Calculations with LDA, run in the unnamed code, can tell us at which isotropic strain the volume per atom of Sn (diamond) comes to 31.84 Å³, within a tolerance of 0.20 Å³. It helps to keep in mind that the calculations cover just -3, -2.5, -2, -0.5, 0, +0.5, +1.5, +2, +2.5 and +3 %, and nothing beyond these settings.

Starting at +2 %, the calculation returns 36.00 Å³. It is known that a stretched lattice has more volume per atom. Because the result obtained so far is too high, the next run uses +0.5 %, and it yields 34.44 Å³.

The last two points, joined by a straight line, suggest about -2.00 %. So the next run is at -2 %, the nearest setting, with a result of 31.93 Å³. With this, the target of 31.84 Å³ is met within the tolerance, and no further runs are needed.